Which of 9 crystals of space group R3m has a Fermi velocity of 2.59 ×10⁵ m/s, give or take 0.10 ×10⁵ m/s? To answer this, we calculate the Fermi velocity of one candidate after another, using r2SCAN+rVV10 in VASP. The crystal structures used here had been relaxed beforehand with PBE+D3(BJ). Below you find the mean atomic mass of each candidate, taken as known before the search starts.

```
candidate  mean atomic mass (u)
NiPtSe2                   102.9
CdGeP2                     61.7
VS2                        38.4
VGaGe2                     66.5
NbS2                       52.3
NiPtS2                     79.5
TaS2                       81.7
MoAsI                      99.3
ScCuAsCl                   54.7
```

The choice of candidates is guided by earlier results for crystals of space group R3m, in which a higher mean atomic mass mostly comes with a higher Fermi velocity.

As a first candidate we take NiPtS2, which gives 5.27 ×10⁵ m/s. Because the value is above the target, we look for a lower mean atomic mass and take VS2 (38.4 u). Its result is 1.93 ×10⁵ m/s. A straight line through the last two results puts the target at a mean atomic mass of about 46.5 u. Of the candidates left, NbS2 is closest, at 52.3 u. It gives 2.52 ×10⁵ m/s. That makes this crystal the one sought, and no further candidates need to be checked.